A target band gap among crystals of two elements

Target: a band gap of 5.73 eV, within 0.20 eV, among 12 crystals of two elements. Candidates were calculated one by one with PBE+D4 in VASP. Before the calculations, the structures were relaxed using PBEsol. The mean atomic mass is already known for each candidate:

| candidate | mean atomic mass (u) |
|---|---|
| Ga2O3 (R-3c) | 37 |
| GaP (zinc blende) | 50 |
| ZnSe (zinc blende) | 72 |
| Ga2Se3 (P6_122) | 75 |
| InN (wurtzite) | 64 |
| CdSe (wurtzite) | 96 |
| SiO2 (P3_221) | 20 |
| In2O3 (C2/m) | 56 |
| InBi (P4/nmm) | 162 |
| RbI (CsCl type) | 106 |
| HgSe (wurtzite) | 140 |
| Si3N4 (P31c) | 20 |

The choice is guided by earlier results for crystals of two elements: in these, a higher mean atomic mass usually comes with a smaller band gap. We began with RbI, which gives 3.59 eV. Since the value falls short, we chose In2O3, with a lower mean atomic mass of 56 u, and obtained 1.01 eV. For In2O3 the value went the wrong way despite the rule of thumb, which shows that the mean atomic mass does not decide everything. We carried on. Since the value falls short, we chose SiO2, with a lower mean atomic mass of 20 u, and obtained 5.83 eV. So this is the one, and the search is complete after three runs.